**Finding the pressure that gives TiCu (P4/nmm) a chosen c-axis Drude plasma energy**

For TiCu (P4/nmm) I look for the pressure at which the c-axis Drude plasma energy comes to 3.986 eV, within 0.009 eV, using PBE calculations in VASP. Keep in mind that the only settings I am able to compute are 0, 2, 4, 6 and 8 GPa.

At 0 GPa I obtain 3.865 eV. Since the first run sat at the edge of the range and fell short, I can only move in one direction. I take 4 GPa and obtain 3.957 eV. Drawing a straight line through the last two results, I expect the target near 5.3 GPa. I take the closest available setting, 6 GPa, and get 4.003 eV. I cannot reach 3.986 eV with the settings available. The neighbours 4 GPa and 6 GPa bracket it without either being within the tolerance. My best choice is 6 GPa, with 4.003 eV, and a straight line between the two results suggests about 5.3 GPa.